The maximum zone-centre phonon frequency without LO shift of 10 crystals of space group Pmm2 is not yet known. One with 669.5 cm⁻¹, within 20.0 cm⁻¹, is wanted. They are calculated one at a time with PET-OMat-S+D3(BJ) in UPET 0.3.1. The mean nearest-neighbour distance of each candidate is known from earlier calculations. The table lists it.

\begin{tabular}{lr}
\hline
candidate & mean nearest-neighbour distance (Å) \\
\hline
Cd8Te7Se & 2.7804 \\
WMo3S8 & 2.3993 \\
Ti2BrN2Cl & 2.1757 \\
Sc2AlInN4 & 2.1676 \\
Mg8Te7Se & 2.7240 \\
In3AsP2 & 2.5688 \\
Hf2BrN2Cl & 2.3018 \\
YGa2InN4 & 2.1678 \\
YAgTeS & 2.6596 \\
CdPbTeSe & 2.7957 \\
\hline
\end{tabular}

For crystals of space group Pmm2, earlier results link mean nearest-neighbour distance and maximum zone-centre phonon frequency without LO shift. A larger mean nearest-neighbour distance usually comes with a lower maximum zone-centre phonon frequency without LO shift. The next candidate is chosen on this basis. The search starts with WMo3S8. The result is 459.8 cm⁻¹. Since this falls short of the target, the search moves to a smaller mean nearest-neighbour distance. Sc2AlInN4 has 2.1676 Å and gives 669.8 cm⁻¹. This is the crystal that was sought. The search ends.